## Exercise: adjusting the pressure to set the density of YRe2SiC (Cmcm)

The task is to find the pressure at which YRe2SiC (Cmcm) has a density of 10.840 g/cm³, within 0.020 g/cm³. The calculations are carried out with PBE in GPAW. The set of available settings is limited to 0, 2, 4 and 8 GPa.

At 0 GPa, the first calculation gives 10.639 g/cm³.

Our value is too low. It is known that pressure raises the density, so the search continues with 4 GPa. This gives 10.838 g/cm³. As this falls within the tolerance, we stop the search, having made two runs in total.